For Li2NbBiO6 (R-3), a mean nearest-neighbour distance of 1.945 Å is wanted, within 0.002 Å. The biaxial strain in the (11-20) plane that gives it is found from PET-MAD-S 1.6 calculations in UPET. Available settings: -3, -2, -1 and 0 %. No other settings can be run.

The first run is made at 0 %. It gives 1.960 Å. The present value is too high. The side to search is set by a known relation: stretching a crystal usually moves its atoms apart. Accordingly -1 % is used. It yields 1.945 Å. The result is close enough to 1.945 Å, and the search is complete.